We looked for a crystal among 10 crystals of three elements whose band gap on the k-point mesh is 1.55 eV, with a tolerance of 0.07 eV. Each candidate was calculated in turn with PBE+U in VASP. A gap below 0.1 eV counts as zero.

The known mean atomic mass values of the candidates are these:

```
candidate            mean atomic mass (u)
Fe2Mo2O7 (Fdd2)                        38
Li2Eu2Sn (Fdd2)                        87
NaV3O8 (P2_1/m)                        25
GdCo9As2 (I4_1/amd)                    70
Mn5FeO8 (Cm)                           33
Sr3V4O9 (C2)                           38
Sr3Mn2O6 (R-3c)                        43
LiMn2F7 (C2/c)                         25
Gd2Cr15Fe2 (R-3m)                      63
Mn5InO7 (P6_3/mmc)                     39
```

Among crystals of three elements, earlier results show that a smaller band gap on the k-point mesh is mostly found where the mean atomic mass is higher. This guided our choice. First we calculated Fe2Mo2O7: 1.99 eV. This is too high, so next we tried a crystal with a higher mean atomic mass: Sr3Mn2O6, whose mean atomic mass is 43 u. It gives 1.60 eV. Since this is within the tolerance of the target, we can stop here.